The task is to find the biaxial strain in the (0001) plane at which the mean nearest-neighbour distance of SiSn2C (R3m) reaches 2.1507 Å, to within 0.0007 Å. Calculations with PET-OMAD-S in UPET are used to answer it. Runs are limited to -1, -0.5, 0, +0.5 and +1 %, and no intermediate settings are available.

A first calculation at 0 % yields 2.1474 Å. The result stands too low, and stretching a crystal usually moves its atoms apart. On that basis +0.5 % is chosen next and gives 2.1510 Å.

That is close enough to the target, and the search stops at this point. For exactly 2.1507 Å, interpolation between the runs gives a setting of about +0.458 %.